The task was to identify which of 15 crystals of three elements has a basal-plane lattice thermal conductivity at 300 K of 6.4 W/(m K) within 1.0 W/(m K). The basal-plane lattice thermal conductivity at 300 K was computed successively for individual candidates with PBEsol in VASP 6.6.1.

For each candidate, the transverse speed of sound is already available from earlier calculations and is given in the table below.

| candidate | structure | transverse speed of sound (km/s) |
|---|---|---|
| Ca2PBr | R-3m | 2.8 |
| Mg2SeS | P3m1 | 2.4 |
| K2PdCl4 | P4/mmm | 1.7 |
| BAsO4 | I-4 | 3.4 |
| MgTiO3 | R-3 | 4.8 |
| KYS2 | R-3m | 3.1 |
| MgZnSe2 | P6_3mc | 2.2 |
| NbAlO4 | I-4m2 | 3.9 |
| LiNbO2 | P6_3/mmc | 4.3 |
| LiAlO2 | P4_12_12 | 4.4 |
| MgZnS2 | P-4m2 | 2.8 |
| La2SeO2 | P-3m1 | 2.8 |
| SiGe5N8 | R-3m | 5.4 |
| Cd2HgSe3 | P3m1 | 1.5 |
| BaMg2P2 | P-3m1 | 3.4 |

Earlier results for crystals of three elements show that those with a higher transverse speed of sound mostly have a higher basal-plane lattice thermal conductivity at 300 K. This trend was used to guide the choice among the candidates. The first candidate, Ca2PBr, gives a basal-plane lattice thermal conductivity at 300 K of 2.6 W/(m K). To raise the result, we selected a crystal with a higher transverse speed of sound: KYS2, at 3.1 km/s. Its calculation yields 6.0 W/(m K). With the tolerance met, this crystal is identified as the one sought.